The minimum direct gap of Ti2Si3C5 (P3m1) is to be brought to 1.080 eV, within 0.006 eV, by a suitable choice of pressure. The calculations use PBEsol in the unnamed code. Only the settings 0, 5, 10 and 20 GPa are available for runs.

A first run is made at 10 GPa. It gives 1.135 eV. The value is above the target, and a single run does not show which way to go. A second run at 5 GPa gives 1.165 eV. The last two results, joined by a straight line, reach the target at about 19.2 GPa. A run at 20 GPa, the nearest setting, gives 1.076 eV. The target, 1.080 eV, is reached within the tolerance, so the search ends.